The aim is to find the biaxial strain in the (0001) plane that gives KNbO3 (R3m) a volume per atom of 13.5 Å³, to within 0.1 Å³. We run calculations with PBEsol in CP2K to find it. The runs are limited to -2, -1, 0, +1 and +2 %.

At 0 %, the first run gives 13.0 Å³. The result was too low, so the setting had to change. From physics, stretching a crystal usually gives it more volume. This points to +1 %, which gave 13.2 Å³.

A straight line through the last two runs reaches the target at about +2.5 %. The nearest setting we can use is +2 %. It gives 13.4 Å³. That is close enough to the target of 13.5 Å³. The search stops here.

The table below lists all runs in the order they were made.

<table>
<tr><th>strain (%)</th><th>volume per atom (Å³)</th></tr>
<tr><td>0</td><td>13.0</td></tr>
<tr><td>1</td><td>13.2</td></tr>
<tr><td>2</td><td>13.4</td></tr>
</table>